**Target strain normal to the plane for ZnHgSe2 (P3m1): search over biaxial strain in the (10-10) plane**

The search looks for the biaxial strain in the (10-10) plane that brings the strain normal to the plane of ZnHgSe2 (P3m1) to 0.97 % within 0.20 %, using TPSS calculations in VASP. Only the settings -1.6, -0.8, +0.8 and +1.6 % are available for runs.

Starting at +0.8 %, the result is -0.86 %.

So far the value is too low. Given that a crystal that is stretched in a plane usually gets thinner across it, -0.8 % is run next and produces 0.88 %.

The result lies within the tolerance of the target, and the search stops after two runs.